## What strain along [0001] under uniaxial stress brings Si7GeC8 (P3m1) to the wanted band gap

The task is to find the strain along [0001] under uniaxial stress at which Si7GeC8 (P3m1) has a band gap of 1.978 eV, to within 0.004 eV. The band gap is calculated with PBE+D3(BJ) in SIESTA. The structures used here come from an earlier relaxation with PBE. We are restricted to runs at -1.5, -0.75, 0, +0.75 and +1.5 %.

The search begins with a run at 0 %, which gives 1.954 eV. The value lies below the target, but from one run we cannot tell which way to move. A run at +1.5 % gives 1.876 eV.

A linear estimate based on the last two runs gives about -0.46 %. Running at the nearest setting, -0.75 %, yields 1.977 eV. The search is therefore complete after three runs, with the result within the tolerance.